### Tuning the uniaxial stress of Ag3Au (Pmmn) by strain along [010] under uniaxial stress

At which strain along [010] under uniaxial stress does the uniaxial stress of Ag3Au (Pmmn) come to -2.4 GPa, within 0.3 GPa? We answer this with calculations using EAM in LAMMPS. The setup permits runs at -2.4, -1.2, +1.2 and +2.4 %. No intermediate or further settings enter the calculation.

The first run, at -2.4 %, gives -3.4 GPa. So far the value is too low. We know that more stretching needs more tensile stress. The next run therefore uses +1.2 % and returns 1.6 GPa. A linear estimate from the last two runs places the target near -1.7 %. We run at -1.2 %, the closest setting available, and obtain -1.7 GPa. The search ends without a match. Settings -2.4 % and -1.2 % sit next to each other and their results enclose -2.4 GPa, yet both miss the tolerance. The nearer one is -1.2 % at -1.7 GPa. Interpolating linearly between them gives roughly -1.7 %.

Below we list the runs described so far, one row per run, in order of execution.

| strain (%) | uniaxial stress (GPa) |
|---|---|
| -2.4 | -3.4 |
| 1.2 | 1.6 |
| -1.2 | -1.7 |